This section records a search among 10 crystals of three elements for one with a band gap of 3.3 eV, with a tolerance of 0.1 eV. Candidates are calculated one after another with PBE+D3(BJ) using CP2K 2026.2.

For every candidate, the mean atomic mass is known in advance:

```
candidate  structure  mean atomic mass (u)
Cu2GeSe3          Cm                    73
K2ClF           Pma2                    33
Ga2InAs3      P6_3mc                    80
Al2GaN3         Imm2                    28
GeSn4C3        P-4m2                    73
SrSnO3      P6_3/mmc                    51
CuSnO2          P4mm                    54
SnSeS           Imma                    77
Al4SeS3         P3m1                    35
MgSn2O3       P2_1/m                    52
```

For crystals of three elements, previous results indicate that the mean atomic mass and the band gap tend to move in opposite directions, a higher mean atomic mass mostly accompanying a smaller band gap. The next candidate is chosen with this in mind.

For CuSnO2, the first candidate, the band gap comes out at 0.0 eV.

That falls short, so the next candidate is Al2GaN3, with a lower mean atomic mass of 28 u. The calculation gives 3.3 eV.

This crystal matches the target within the tolerance and is the one sought.